Search over share of Ga replaced by In for a set Poisson's ratio of Ga4SbAs2P (Pm)

Goal for Ga4SbAs2P (Pm): find the share of Ga replaced by In that gives a Poisson's ratio of 0.328, to within 0.002. Runs are done in MACE at the MACE-MPA-0 level. We can set up runs at 25, 50, 75 and 100 % and at no other setting.

At 75 % the result is 0.314. The value is below the target. To learn the direction, 25 % is tried next and gives 0.290. Since the value moved away from the target, 100 % on the opposite side is tried: 0.328. This meets the target of 0.328. Search ends.